Finding a target electron affinity among films with (001) faces that contain oxygen

We search among 16 films with (001) faces that contain oxygen for one with an electron affinity of 5.16 eV. A difference of 0.20 eV is allowed. Each candidate is calculated in turn with PBE0@PBE in GPAW. The crystal structures were relaxed beforehand with r2SCAN. The band gap of every candidate is known from earlier calculations. Here they are.

```
candidate	crystal structure	film	band gap (eV)
HfMoN2O2(001)	C2/m	13.0 Å	3.16
HfO2(001)	Pbca	10.1 Å	6.20
TaNO(001)	P2_1/c	5.2 Å	3.81
CsClO4(001)	F-43m	4.0 Å	7.84
YNbO4(001)	P2/c	10.5 Å	6.28
HfSnO4(001)	P2_1/c	8.0 Å	4.86
MgGeO2(001)	Pnma	10.1 Å	3.29
ZnSi2SnO6(001)	C2/c	7.7 Å	5.02
MgO(001)	rock salt	10.5 Å	5.91
Al2Si2O7(001)	C2/c	8.8 Å	7.19
LaLuO3(001)	P2_1/m	13.3 Å	4.92
Hf2N2O(001)	C2/c	7.2 Å	4.98
SnO2(001)	P4_2/mnm	4.8 Å	2.75
AgReO4(001)	I4_1/a	8.7 Å	4.50
SiGeO4(001)	P-42_1m	16.8 Å	3.70
SiO2(001)	C2/c	13.7 Å	4.80
```

The band gap helps us here. In earlier results for films with (001) faces that contain oxygen, crystals with a larger band gap mostly had a smaller electron affinity.

First we calculate HfO2(001). Its electron affinity is 2.62 eV. This is too low. So we pick a crystal with a smaller band gap: SiGeO4(001), with 3.70 eV. It gives 4.38 eV. The value is below the target. Next comes SnO2(001), whose band gap is smaller at 2.75 eV. The result is 5.22 eV. This crystal meets the target of 5.16 eV. The search ends after three runs.